This workflow looks for the biaxial strain in the (001) plane that brings the mean nearest-neighbour distance of AlCuAgPt (Pmmm) to 2.6230 Å, allowing a deviation of 0.0050 Å, and answers the question with PBEsol calculations in Quantum ESPRESSO 7.5. The available settings are -1, 0, +1 and +2 %, and runs at any other setting are not possible.

A first calculation at 0 % yields 2.6354 Å. The latest result is too high. The next setting is taken from the side indicated by the fact that stretching a crystal usually moves its atoms apart, so the search proceeds to -1 %, where the value is 2.6091 Å. Because the results for the neighbouring settings -1 % and 0 % bracket the target of 2.6230 Å without either lying within the tolerance, no setting is selected. The nearer one is 0 %, which gives 2.6354 Å. A straight line through both results meets the target at approximately -0.5 %.